We search for the biaxial strain in the (0001) plane that brings the density of Hf2CN (R-3m) to 13.48 g/cm³, with a tolerance of 0.03 g/cm³. Each run uses PBEsol in VASP. Only the settings -3, -2, -1 and 0 % are available for runs.

A first run at -3 % returns 14.06 g/cm³. So far the result is too high. We know that stretching a crystal usually lowers its density. This points to -1 % as the next setting, which gives 13.68 g/cm³.

The linear estimate from the last two runs is about +0.1 %. We use the closest setting, 0 %, and get 13.49 g/cm³. This falls within the tolerance. The search is complete after three runs.